For Si3Ge (P3m1), the question is at which biaxial strain in the (0001) plane the volume per atom reaches 19.50 Å³, within 0.10 Å³. Calculations with LDA in VASP answer it one run at a time. The calculations can only be carried out at a fixed set of settings, namely -3, -1.5, 0, +1.5 and +3 %.

A first calculation at 0 % yields 20.30 Å³. With the current result too high, physics offers a clear hint: stretching a crystal usually gives it more volume. Following that hint, the search moves to -3 %, which gives 19.32 Å³. With the target caught between -3 % and 0 %, a run at -1.5 % comes next. The result is 19.81 Å³. Two adjacent settings, -3 % and -1.5 %, produce results on opposite sides of 19.50 Å³, but both are too far from it to count. The search therefore finds no suitable setting. The closest result belongs to -3 %, at 19.32 Å³, and linear interpolation between the two puts the target near -2.4 %.